We determine the strain along [100] under uniaxial stress at which the uniaxial stress of CaCo2O4 (Pnma) reaches −1.54 GPa within 0.30 GPa, using r2SCAN calculations in VASP 6.6.1. The accessible settings are limited to -1, -0.5, +0.5 and +1 %.

Initially, at +1 %, the value is 2.89 GPa. The value so far is too high. Since more stretching needs more tensile stress, the next run uses −0.5 % and gives −1.55 GPa. Reaching −1.55 GPa at −0.5 %, the calculation meets the target. Between the runs, interpolation puts exactly −1.54 GPa at approximately −0.497 %.